# Looking for a target longitudinal speed of sound among crystals that contain tellurium

Using PET-OMat-S in UPET 0.3.1, we calculate the longitudinal speed of sound of 11 crystals that contain tellurium one by one until one comes within 0.080 km/s of 4.262 km/s. For each candidate the mean atomic mass is already available:

```
candidate      structure  mean atomic mass (u)
Hg6TeSeS4           P3m1                 128.2
ZnHgTeSe            P3m1                 118.1
Al2TeSe2              P1                  67.9
MgZnCd2TeS3           P1                  67.3
HgTe            wurtzite                 164.1
Cd4TeSe2S           Amm2                  95.9
Zr3Te2Se            Cmcm                 101.3
ZrHfAlAsTe2        P-4m2                 104.5
MgCu2SnTe4           I-4                  97.6
Sn6Pb2Te2Se5S         Pm                 113.0
Mg3Zn3TeSe3S2       P31m                  58.1
```

Among crystals that contain tellurium, a higher mean atomic mass has mostly gone together with a lower longitudinal speed of sound in earlier results, which helps guide the choice here. The first candidate is ZnHgTeSe, and its longitudinal speed of sound comes out as 3.076 km/s. Too low, so the next candidate should have a lower mean atomic mass. We take Al2TeSe2 (67.9 u) and get 3.445 km/s. That is too low, so we pick a crystal with a lower mean atomic mass next: Mg3Zn3TeSe3S2, whose mean atomic mass is 58.1 u. It gives 4.467 km/s. From the last two results, a straight line suggests a mean atomic mass of about 60.1 u. Among the remaining crystals, MgZnCd2TeS3 with 67.3 u is closest. It gives 4.208 km/s. This crystal meets the target of 4.262 km/s within the tolerance, and the search ends.